Tuning the volume per atom of SiGe (wurtzite) by biaxial strain in the (0001) plane

The task is to find the biaxial strain in the (0001) plane at which SiGe (wurtzite) has a volume per atom of 21.80 Å³, to within 0.09 Å³. The calculations use r2SCAN in VASP. The choice of settings is limited to 0, +1.5, +3 and +4.5 %.

At 0 %, the first calculation yields 21.28 Å³.

So far the result is too low. We know that stretching a crystal usually gives it more volume. This points to +1.5 % as the next setting, which gives 21.84 Å³.

The result lies within the tolerance, and the target of 21.80 Å³ is met after two runs.